# Adjusting the biaxial strain in the (001) plane to reach a set volume per atom in Ta2WC3 (C2/m)

We sought the biaxial strain in the (001) plane at which the volume per atom of Ta2WC3 (C2/m) reaches 10.76 Å³ to within 0.01 Å³, using PET-OMAD-S calculations in UPET. Runs are available at -1, -0.5, 0, +0.5 and +1 % and at no other settings.

The search started at 0 %, where the value obtained was 10.71 Å³. The current result was too low, and given that stretching a crystal usually gives it more volume, the appropriate next setting was +1 %. This run returned 10.82 Å³.

A straight line through the last two points reaches the target at about +0.45 %. The nearest available setting is +0.5 %, which gave 10.76 Å³. The result is within the tolerance, and no further runs were needed. In total the search took three runs.

All of the runs discussed so far are collected in the following table, in the sequence in which they were performed.

| strain (%) | volume per atom (Å³) |
|---|---|
| 0 | 10.71 |
| 1 | 10.82 |
| 0.5 | 10.76 |